**Selection of crystals of space group R3 by density**

The question addressed here is which of 10 crystals of space group R3 has a density of 6.614 g/cm³, within 0.100 g/cm³. The density is calculated for one candidate at a time with PBE in SIESTA 5.4.2. The candidates and their known values of the mean atomic mass are presented in the following table.

| candidate | mean atomic mass (u) |
|---|---|
| TiAl3O6 | 22.5 |
| Ni4Si3Ge | 49.0 |
| Fe4Si3Ge | 47.5 |
| Ti3VO6 | 29.1 |
| Ru4Ge3Pb | 103.7 |
| Mg2Zn3CdO6 | 37.8 |
| NaLiBi2O6 | 54.4 |
| LuSc2AlO6 | 38.8 |
| LaFeBi2O6 | 70.9 |
| Pd4Si3Ge | 72.8 |

Among crystals of space group R3, previous calculations indicate that a higher mean atomic mass generally accompanies a higher density. The search is directed accordingly.

The initial candidate, Pd4Si3Ge, gives a value of 8.031 g/cm³.

The value lies above the target. The next candidate is therefore NaLiBi2O6, with a lower mean atomic mass of 54.4 u, and its calculation yields 6.656 g/cm³.

Accordingly, this is the crystal sought, and no further candidates need to be examined.